This search examines 13 crystals that contain tantalum for a density of states near the Fermi level of 0.64 states/eV per atom, with a tolerance of 0.02 states/eV per atom. Each candidate is calculated individually with PBEsol, using VASP.

Earlier calculations provide the volume per atom for every candidate, as given in the following table.

\begin{tabular}{lrr}
\hline
candidate & structure & volume per atom (Å³) \\
\hline
Ta2FeRu & P4/mmm & 14.732 \\
TiTaAl6 & Cmmm & 15.593 \\
TiTaFe2 & Heusler & 13.139 \\
HfTaN2 & P4/mmm & 10.879 \\
HfTa4C5 & C2/m & 11.175 \\
TaPd & R-3m & 16.016 \\
TiTaNbN3 & Imm2 & 10.124 \\
Zr2TaC2N & I4/mmm & 11.877 \\
Li2TaO2 & P-3m1 & 8.963 \\
Ta3Cu2 & I4/mmm & 15.331 \\
Ta2CoCu & Amm2 & 14.277 \\
TaWSiC & C2/m & 12.868 \\
ScTaCdAs & Pmmn & 20.010 \\
\hline
\end{tabular}

Among crystals that contain tantalum, a larger volume per atom has in earlier results mostly gone with a higher density of states near the Fermi level, and the selection is guided accordingly.

1. The first calculation, for HfTa4C5, gives 0.27 states/eV per atom.
2. The value is below the target. A larger volume per atom is therefore sought, and TiTaAl6 (15.593 Å³) is calculated next, giving 0.29 states/eV per atom.
3. Since the result is too low, the search moves to a larger volume per atom. The candidate ScTaCdAs, whose volume per atom is 20.010 Å³, gives 0.63 states/eV per atom.

It is thus the crystal that was sought, and the search ends here.